Question: which of 9 crystals that contain boron has a bulk modulus of 208.79 GPa, within 6.00 GPa? The bulk modulus is calculated with PET-OMAD-S in UPET, one candidate at a time.

Formation energy for each candidate, from earlier calculations:

```
candidate,formation energy (eV/atom)
Y2MgB6 (R-3m),-0.4374
Lu2YB6 (R-3m),-0.6214
In4B2As5P (P1),0.0004
Al3BN4 (P-43m),-1.2388
B4AsP3 (Cm),-0.3109
TiB12C2 (R-3m),-0.0672
WB (I4_1/amd),-0.4096
AlIn4BAs6 (P3m1),-0.0181
B4P3N (P-43m),-0.3490
```

For crystals that contain boron, earlier results indicate that the bulk modulus is mostly lower where the formation energy is higher. The search uses this to decide which candidate to try. The search starts with In4B2As5P. The result is 71.07 GPa. This is too low. The next candidate is Lu2YB6, whose formation energy is lower, at -0.6214 eV/atom. It gives 205.55 GPa. This is the one that was looked for, with the target of 208.79 GPa met.